Which strain along [100] under uniaxial stress puts the density of Ta3CN2 (C2/m) at 15.124 g/cm³, within 0.006 g/cm³? Calculations with PBEsol in VASP 6.6.1 settle it. Runs are only available at -1, -0.5, 0, +0.5 and +1 %.

A first run at 0 % gives 15.076 g/cm³.

So far the result is too low. Because stretching a crystal usually lowers its density, the setting moves to −1 %, which gives 15.137 g/cm³.

The target is bracketed by −1 % and 0 %. At −0.5 %, between them, the result is 15.107 g/cm³.

No setting reaches 15.124 g/cm³ within the tolerance. −1 % and −0.5 % are neighbours and bracket it, but both miss. The closest is −1 % with 15.137 g/cm³, and a straight line between the two results crosses 15.124 g/cm³ at about −0.78 %.